Which biaxial strain in the (10-10) plane gives Zr (hcp) a density of 6.72 g/cm³, within 0.02 g/cm³, is the question here, and calculations with PBE in GPAW 26.7.0 settle it. We restrict the runs to -3, -1.5, 0, +1.5 and +3 %, and no intermediate settings are computed.

The search starts at −1.5 %, where the result is 6.61 g/cm³.

The value so far is too low. Since stretching a crystal usually lowers its density, the search moves to −3 %, which gives 6.71 g/cm³.

With this result inside the tolerance, the search concludes.